At what biaxial strain in the (100) plane does WGe2 (I4/mmm) have a Fermi velocity of 4.52 ×10⁵ m/s, to within 0.01 ×10⁵ m/s? I find out with calculations in FLEUR MaX-R8.1, using PBE+SOC. Before these calculations I relaxed the crystal structures with a different method, PBEsol. Calculations can be done at -0.5, 0, +0.5 and +1 % and at no other settings.

Beginning with +1 %, I get 4.61 ×10⁵ m/s. The first run used a setting at one end of the available range, and its result was too high. Only the settings on one side of it are left, so I run +0.5 % next. It gives 4.57 ×10⁵ m/s. Drawing a straight line through the two latest results, I expect the target at roughly -0.13 %. The nearest setting I can use is 0 %. It gives 4.54 ×10⁵ m/s. From the last two runs, a straight line points to about -0.33 %. At -0.5 %, the nearest available setting, the result is 4.52 ×10⁵ m/s. This is within the tolerance, so I stop here.